The search covers 10 point defects in crystals that contain sulfur and stops at one whose change in volume per atom is -0.86 %, within 0.10 %. Calculations use PBE+D3(BJ) in GPAW, one candidate per run. Earlier calculations give the distance to the site's neighbours of each candidate, listed below.

```
candidate    crystal structure                                              defect  mean distance to neighbours (Å)
In2SeS                    P3m1                                              25% Bi                            2.989
WMoSe2S2                 P-6m2  12.5% As, +1.5% biaxial strain in the (0001) plane                            2.542
Ga2SeS                    P3m1                                            12.5% Zn                            2.402
Ti2Se3S                   P3m1                           W-doped, cell of 24 atoms                            2.534
Mo4SeS7                     Pm                                            14.3% As                            2.539
W2TeS3                     R3m                          Ga-doped, cell of 24 atoms                            2.583
Mo2Se3S                 Pmn2_1                          Cl-doped, cell of 24 atoms                            2.498
VWMo2S8                   Pmm2                                            12.5% As                            2.598
ZrSnSe2S2                 P3m1                          Nb-doped, cell of 24 atoms                            2.553
Mo4Te3Se2S3               P3m1                                            16.7% Sb                            2.707
```

The choice of candidate follows a trend from earlier results for point defects in crystals that contain sulfur: where the distance to the site's neighbours is larger, the change in volume per atom is mostly larger as well.

Calculation of Ga-doped W2TeS3 comes first and gives 1.99 %. Too high. The next candidate, Ga2SeS with 12.5% Zn, has a smaller distance to the site's neighbours of 2.402 Å and gives -1.03 %. Since the value is below the target, a crystal with a larger distance to the site's neighbours is chosen next. This is Cl-doped Mo2Se3S, at 2.498 Å, and it gives -0.88 %. The search ends with Cl-doped Mo2Se3S, whose result of -0.88 % meets the target.